For Mg2In3Ag3 (P-6m2), we want the biaxial strain in the (0001) plane that gives a volume per atom of 21.3 Å³ within 0.1 Å³. Calculations with PBE in GPAW 26.7.0 settle this. We can run the calculations at -2.4, -1.2, 0, +1.2 and +2.4 %, and at no other settings.

The first run, at −2.4 %, gives 20.4 Å³. The value so far is too low. Since stretching a crystal usually gives it more volume, the next run uses −1.2 %, which gives 20.6 Å³.

A straight line through the two latest results hits the target at about +3.0 %. The closest setting is +2.4 %, with a result of 21.4 Å³. That is within the tolerance, which ends the search after three runs.

Here is the full list of runs, kept in the order in which they were made.

```json
[
  {"strain (%)": -2.4, "volume per atom (Å³)": 20.4},
  {"strain (%)": -1.2, "volume per atom (Å³)": 20.6},
  {"strain (%)": 2.4, "volume per atom (Å³)": 21.4}
]
```